## Adjusting biaxial strain in the (0001) plane to reach a chosen density of states near the Fermi level in NiPd (P-3m1)

Target: a density of states near the Fermi level of 1.914 states/eV per atom for NiPd (P-3m1), within 0.006 states/eV per atom. To get there, the biaxial strain in the (0001) plane is changed and each run is calculated in FLEUR with PBE. Geometries come from an earlier relaxation with PBEsol. The available settings are -3, -2, -1 and 0 %, and no others can be run.

Starting at 0 %, the calculation gives 1.928 states/eV per atom. With the first run at the end of the range and the result too high, the search can only go one way. -2 % comes next and gives 1.865 states/eV per atom. Since the target falls between -2 % and 0 %, the next run is at -1 %, between them: 1.913 states/eV per atom. That is within the tolerance of the target, so the search stops here.